Choosing from crystals of four elements by formation energy

Among 10 crystals of four elements, the aim is one with a formation energy of −0.986 eV/atom, within 0.090 eV/atom. Candidates are calculated one after another with r2SCAN in VASP.

The candidates and their known mean atomic masses are as follows.

```
candidate    structure  mean atomic mass (u)
Ti2TaVO8            Cm                  38.0
TiCuPtW           P4mm                 122.6
Ga4In3TlC6          Pm                  64.3
BeSn2Pb2Te5       P4mm                 129.9
La2CdNiO6           R3                  54.5
GaSnBO4           Pnma                  37.6
Sc3AgAs2Te2      P-4m2                  81.0
Ga4TeSeO4         Cmmm                  54.9
Sc3Al2InN6          C2                  32.3
WSnTe3Se          C2/m                 127.4
```

Earlier results for crystals of four elements show that those with a higher mean atomic mass mostly have a higher formation energy. I used this to choose the candidates. The first candidate is La2CdNiO6, with a formation energy of −2.370 eV/atom. Since the value is too low, the next choice is TiCuPtW, whose mean atomic mass is higher at 122.6 u. The result is −0.174 eV/atom. That is too high, so the next candidate has a lower mean atomic mass: Sc3AgAs2Te2, at 81.0 u. It gives −0.958 eV/atom. That meets the target of −0.986 eV/atom, and the search stops after three runs.